## Finding the strain along [0001] under uniaxial stress at which SrCa2P2O8 (R-3m) reaches a given volume per atom

In this exercise we look for the strain along [0001] under uniaxial stress at which SrCa2P2O8 (R-3m) has a volume per atom of 11.87 Å³, within 0.01 Å³. The calculations are done with r2SCAN+rVV10 in VASP. Runs are available only at 0, +1.2, +2.4 and +3.6 %, and no intermediate settings may be used.

Our first run is made at 0 %, and it gives 11.65 Å³. At this stage the value is too low. It is known that stretching a crystal usually gives it more volume, and so the setting +2.4 % should bring the value closer to the target. The run gives 11.79 Å³. A linear estimate from the last two points puts the target at roughly +3.8 %, so the next run is at +3.6 %, the nearest setting we can use. It yields 11.87 Å³. The result is within the tolerance of the target, so we stop here, having made three runs.

To close the exercise, the table below summarizes each run in the sequence in which it was made.

| strain (%) | volume per atom (Å³) |
|---|---|
| 0 | 11.65 |
| 2.4 | 11.79 |
| 3.6 | 11.87 |